This section follows a search for the share of S replaced by Se that brings the lattice parameter b of Na3BS3 (C2/c) to 6.8715 Å, with a tolerance of 0.0090 Å, based on r2SCAN runs in VASP. Runs are available at 0, 33.3, 66.7, 83.3 and 100 % and at no other settings, which means the setting in question can only be one of these.

At 100 %, the first value obtained is 6.9120 Å. With the first run placed at an extreme setting and its result too high, the remaining choices all lay on one side of it. The search therefore continued with 66.7 %, and the result there was 6.8531 Å. A linear estimate from the last two results places the target near 77 %. The closest setting available is 83.3 %, where the value is 6.8755 Å. This satisfies the tolerance, and the search is complete.

The following table gathers these runs, ordered as they were performed.

```
share replaced (%)   b (Å)
100                 6.9120
66.7                6.8531
83.3                6.8755
```